# A target work function among films that contain germanium

Among 10 films that contain germanium, which reaches a work function of 4.872 eV to within 0.030 eV? Calculations with GPAW at the LDA level, one crystal at a time, decide it. The mean nearest-neighbour distance of each candidate is known from earlier calculations and listed below.

| candidate | crystal structure | film | mean nearest-neighbour distance (Å) |
|---|---|---|---|
| Ga2GeTe(11-20) | R3m | 6.2 Å | 2.505 |
| TaSiGe(010) | Fdd2 | 4.4 Å | 2.526 |
| Co2SiGe(001) | P2_1 | 17.8 Å | 2.282 |
| PtIrGe2(100) | Pmn2_1 | 7.3 Å | 2.418 |
| Si2GeC(11-20) | R3m | 8.3 Å | 2.003 |
| TiSiGe(001) | C2/c | 10.7 Å | 2.528 |
| NiPtGe2(100) | Pmn2_1 | 3.6 Å | 2.433 |
| Zr2Hf3Ge10(001) | – | 9 Å, Zr at the surface | 2.609 |
| ZrTiSi3Ge(100) | C2 | 8.6 Å | 2.516 |
| Co2NiGe2(11-20) | P3m1 | 3.8 Å | 2.330 |

Earlier results show that, for films that contain germanium, the work function is mostly smaller when the mean nearest-neighbour distance is larger. This guides which candidate comes next.

Starting with Ga2GeTe(11-20), the work function comes out as 4.934 eV.

Too high. Next is TiSiGe(001), with the larger mean nearest-neighbour distance of 2.528 Å, giving 4.124 eV.

Since the value is too low, we pick ZrTiSi3Ge(100) with its smaller mean nearest-neighbour distance (2.516 Å) and obtain 4.297 eV.

No untried candidate has a mean nearest-neighbour distance between 2.505 Å and 2.516 Å, the range indicated by the results and the search rule. The search therefore ends after three runs without a match, with Ga2GeTe(11-20) closest at 4.934 eV.